Problem: at which biaxial strain in its plane does the ionisation energy of MoO2 (single layer) reach 7.03 eV, within 0.02 eV? Calculations with HSE06 in VASP answer this. The geometries come from an earlier relaxation with PBEsol. Admissible settings: 0, +1, +2 and +4 %. No intermediate values can be computed.

A first calculation at 0 % returns 7.33 eV. The first run lies at a limit of the range, and its result is too high. Only one direction is left. The run at +2 % gives 7.16 eV. A line through the last two points meets the target at about +3.5 %. The run at +4 %, the nearest setting, yields 7.02 eV. The result lies within the tolerance, and the search stops here, after three runs.